We search 15 crystals that contain sodium for one whose band gap equals 2.66 eV within 0.10 eV. Each candidate in turn gets a calculation with LDA in VASP.

Earlier calculations provide the following values of the formation energy for the candidates.

| candidate | structure | formation energy (eV/atom) |
|---|---|---|
| NaZn2Al2 | I4/mmm | 0.0786 |
| Na2MgHg | P6_3/mmc | -0.1600 |
| NaLiZn3Te4 | P-43m | -0.5110 |
| Ba3NaSbO6 | R-3c | -2.6388 |
| NaInO | P4/mmm | -1.1315 |
| NaTlF4 | R-3m | -2.3702 |
| Na6ZnSn2 | C2/m | -0.1756 |
| Ba3NaBiO6 | R-3c | -2.4116 |
| Na2SO4 | Fddd | -2.1475 |
| NaSiSn | P4/nmm | 0.0798 |
| BaNaNb2O6 | P4/mmm | -3.0040 |
| NaAg3S2 | Fd-3m | -0.3802 |
| Na3Ta2SbO9 | P-3m1 | -2.6174 |
| Ba6Na2TaBiO12 | R-3 | -2.7372 |
| BaNaZrTaO6 | F-43m | -3.3302 |

To choose among the candidates, the search uses what earlier results show for crystals that contain sodium, namely that a higher formation energy mostly comes with a smaller band gap.

A first calculation for Na2MgHg yields 0.00 eV. Too low, so we pick a crystal with a lower formation energy, namely NaTlF4 at -2.3702 eV/atom. It yields 2.65 eV. So the search ends here, with the crystal it looks for.